This search seeks the share of Si replaced by Ge for which the longitudinal speed of sound of Si (diamond) equals 6.860 km/s within 0.200 km/s. All runs are PET-MAD-S 1.6 calculations in UPET. Only the settings 0, 25, 50, 75 and 100 % are available for calculation.

The search starts at 75 %, which gives 5.234 km/s. The result is below the target. A second run at 50 % is needed to find the direction. It gives 5.995 km/s. The last two runs, joined by a straight line, point to about 22 %. The closest available setting, 25 %, gives 6.961 km/s. The target is met within the tolerance. The search ends with this run.